# Which biaxial strain in the (100) plane gives ZrTiO4 (I4_1/amd) the volume per atom I want

To find the biaxial strain in the (100) plane at which the volume per atom of ZrTiO4 (I4_1/amd) comes to 12.762 Å³, give or take 0.010 Å³, I did a series of MACE-MPA-0+D3(BJ) runs in MACE. I have 0, +0.5, +1 and +1.5 % to choose from when setting up runs, and nothing in between.

The first run, at 0 %, gives 12.519 Å³. The result so far is too low. Since stretching a crystal usually gives it more volume, I moved to +0.5 %, which gives 12.600 Å³. The linear estimate from the last two points is about +1.50 %. I ran the closest available setting, +1.5 %, and got 12.757 Å³. The target of 12.762 Å³ is met within the tolerance, and the search stops.